### Choice of strain along [001] under uniaxial stress for a target volume per atom in Cu2HgSiTeSeS2 (Cm)

I ask at which strain along [001] under uniaxial stress the volume per atom of Cu2HgSiTeSeS2 (Cm) reaches 22.89 Å³, within 0.01 Å³, and answer it with SevenNet-l3i5 calculations in SevenNet. For this question I am restricted to runs at 0, +1, +2 and +3 %.

The first run, at 0 %, gives 22.84 Å³.
With the value too low at this point, I use the fact that stretching a crystal usually gives it more volume. Accordingly I run +1 % next, which gives 22.89 Å³.
This is within the tolerance, so I stop here.